Looking through crystals that contain lithium for a target band gap

Using PBEsol in Quantum ESPRESSO, we search 12 crystals that contain lithium for one with a band gap of 3.28 eV, allowing a deviation of 0.20 eV. Candidates are calculated one at a time.

From earlier calculations, the candidates have the following values of formation energy.

```
candidate   structure  formation energy (eV/atom)
RbLiS2           P3m1                       −0.76
LiScO2       P4_12_12                       −2.92
LiAuRe2O8         I-4                       −1.40
Li2TiO3          Immm                       −2.72
RbLiTa2O6         R3m                       −2.67
Na3LiS4         P-6m2                       −0.86
Li2CuN           P3m1                       −0.21
LiYTe2           R-3m                       −1.31
NaLiB2Br8        Amm2                       −0.96
LiTaNbHO6          R3                       −2.33
CaLiSiHO4        P2_1                       −2.57
Li2MgMnPd4       R-3m                       −0.44
```

Earlier results for crystals that contain lithium show that those with a higher formation energy mostly have a smaller band gap. We use this to guide the choice of the next candidate.

We begin with LiAuRe2O8. Its band gap comes out as 1.14 eV.

Too low. The next choice is CaLiSiHO4, with a lower formation energy of −2.57 eV/atom, and it yields 4.93 eV.

Drawing a straight line through the previous two points, the target should be near a formation energy of −2.06 eV/atom. The nearest remaining candidate is LiTaNbHO6, at −2.33 eV/atom, which gives 2.90 eV.

After three runs, the search ends without a match. From the results so far and the rule that guided the search, the crystal we are looking for should have a formation energy between −2.57 eV/atom and −2.33 eV/atom. However, none of the untried candidates falls in that range. The closest result was that of LiTaNbHO6, at 2.90 eV.